## On the pressure at which Nb (bcc) attains a prescribed mean nearest-neighbour distance

We seek the pressure at which Nb (bcc) attains a mean nearest-neighbour distance of 2.8001 Å, within 0.0010 Å, using PBEsol calculations in VASP 6.6.1. Calculations are, however, available only at 0, 2, 4 and 6 GPa, so the answer must be drawn from these settings alone.

The first run, at 0 GPa, gives 2.8287 Å.

4 GPa is the setting taken next. The reasoning is straightforward: the value is at present too high, and pressure usually brings the atoms closer together. At 4 GPa the calculation gives 2.8089 Å.

Drawing a straight line through the two most recent results, one expects the target at roughly 5.8 GPa. At 6 GPa, the nearest available setting, the value is 2.7996 Å.

The result lies within the tolerance, so no further runs are needed.

A complete record of the runs, in the order made, is given in the table below.

| pressure (GPa) | mean nearest-neighbour distance (Å) |
|---|---|
| 0 | 2.8287 |
| 4 | 2.8089 |
| 6 | 2.7996 |